Selection of a crystal with a prescribed longitudinal speed of sound from crystals of space group I4/m

Out of 13 crystals of space group I4/m, the search looks for one with a longitudinal speed of sound of 5.942 km/s ± 0.200 km/s. Each candidate is calculated in turn with PET-OMAD-S in UPET.

The mean atomic mass of each candidate is already known and is listed below.

```
candidate,mean atomic mass (u)
Sc4AlN5,27.7
Ni4W,83.7
ZrHf4N5,87.5
Li4WO4,30.6
Mg5TeS4,37.7
Sc4InN5,36.5
ScAg4,95.3
ScAu4,166.6
TiW4,156.6
Ni4Mo,66.1
In2Te5,123.9
Y5AuTe4,115.2
ZrTi4N5,35.3
```

Among crystals of space group I4/m, a higher mean atomic mass has mostly gone with a lower longitudinal speed of sound in earlier results, and the search uses this as a guide.

The first calculation, for ZrTi4N5, yields 8.646 km/s. The value is above the target. Next comes a crystal with a higher mean atomic mass: ScAg4, at 95.3 u. Its result is 4.219 km/s. On a straight line through the last two points, the target corresponds to a mean atomic mass of approximately 71.9 u. The nearest remaining crystal, Ni4Mo (66.1 u), gives 6.022 km/s. This value lies within the tolerance, which identifies the crystal sought. The search stops after three runs.